Finding the pressure that gives CsO (Immm) the wanted lattice parameter c

The goal is a lattice parameter c of 7.371 Å for CsO (Immm), within 0.009 Å. We change the pressure and calculate the lattice parameter c with PET-MAD-S 1.6, using UPET 0.3.1. Pick the setting from this list: 0, 1, 2 and 4 GPa. Other values cannot be run.

The search starts at 0 GPa, with a result of 7.479 Å.

With 2 GPa we get 7.367 Å. We chose this setting because the last value was too high and pressure usually shortens the lattice parameters.

This is within the tolerance, so the search ends.

By interpolation between the runs, the value 7.371 Å lies at about 1.93 GPa.